**Determination of the strain along [0001] under uniaxial stress at which Ga2AsP (R3m) reaches a target volume per atom**

This search determines the strain along [0001] under uniaxial stress that brings the volume per atom of Ga2AsP (R3m) to 22.60 Å³, within 0.02 Å³. Calculations use PBE and are performed in Quantum ESPRESSO. Runs are available only at the following settings: 0, +0.8, +1.6 and +2.4 %.

The initial calculation at +0.8 % yields 22.36 Å³.
The current result is too low. It is known that stretching a crystal usually gives it more volume. Accordingly, +1.6 % is chosen next. Result: 22.48 Å³.
The last two results, joined by a straight line, put the target near +2.40 %. The run is made at +2.4 %, the closest available setting, and gives 22.60 Å³.
The tolerance is met. No further runs are made.

Each run described above appears below, ordered by time of execution.

| strain (%) | volume per atom (Å³) |
|---|---|
| 0.8 | 22.36 |
| 1.6 | 22.48 |
| 2.4 | 22.60 |